The goal is a minimum direct gap of 0.605 eV for Zn3CdTe4 (P3m1), give or take 0.005 eV. The question is what strain along [0001] under uniaxial stress gets there. We use PBE calculations in CP2K 2026.2 to find out. Runs were possible at a fixed set of settings only. These were 0, +0.5, +1 and +1.5 %.

A first calculation at 0 % gives 0.698 eV.

With +1 %, the value is 0.635 eV. This setting comes next because the first run, at one end of the range, gave a value that was too high. Only one side was left to try.

Draw a straight line through the last two points. It reaches the target near +1.48 %. At +1.5 %, the nearest option, the result is 0.604 eV.

This is close enough to the target of 0.605 eV. The search stops after three runs.